In this search, the setting that changes is the strain along [001] under uniaxial stress, and the goal is a uniaxial stress of −4.579 GPa for YScInN3 (Imm2), within 0.400 GPa. All runs use MS2 in VASP. Only the following settings can be computed: -1.5, -0.75, +0.75 and +1.5 %.

The first run, at +0.75 %, gives 2.240 GPa.

It is known that more stretching needs more tensile stress. Because the result obtained so far is too high, the next run uses −0.75 %, and it yields −2.167 GPa.

The last two points, joined by a straight line, suggest about −1.57 %. So the next run is at −1.5 %, the nearest setting, with a result of −4.463 GPa.

This result is within the tolerance, which brings the search to an end.